Tuning the density of HgPbO3 (R32) by biaxial strain in the (0001) plane

Calculations with PET-OMAD-S in UPET 0.3.1 were used to determine at which biaxial strain in the (0001) plane the density of HgPbO3 (R32) came to 10.49 g/cm³, within 0.01 g/cm³. The calculations were restricted to the settings -2, -1, 0, +1 and +2 %, and no other values were accessible.

At 0 %, the first run gave 10.45 g/cm³. At this stage the result was too low. It is known that stretching a crystal usually lowers its density, so the search moved to -2 %. There the value was 10.53 g/cm³.

A linear estimate from the last two runs put the target at about -1.0 %, so the next run was made at the nearest available setting, -1 %. It gave 10.49 g/cm³. The result lay within the tolerance of the target, so the search for 10.49 g/cm³ was complete after three runs.